Finding the biaxial strain in the (100) plane that gives MgZnO2 (Cm) a chosen mean nearest-neighbour distance

We want the mean nearest-neighbour distance of MgZnO2 (Cm) to come to 1.980 Å, within 0.001 Å, and ask which biaxial strain in the (100) plane achieves this. The answer comes from PBEsol calculations in the unnamed plane-wave code. Only the settings -1, 0, +1 and +2 % are open to calculation, and no values in between can be tried.

The search opens with a run at 0 %, which gives 1.967 Å.
So far the value is too low. Physics gives a clear hint here: stretching a crystal usually moves its atoms apart. Following that hint, we move to +2 % and obtain 1.980 Å.
We have our answer: +2 %, giving 1.980 Å. It took two runs to get there.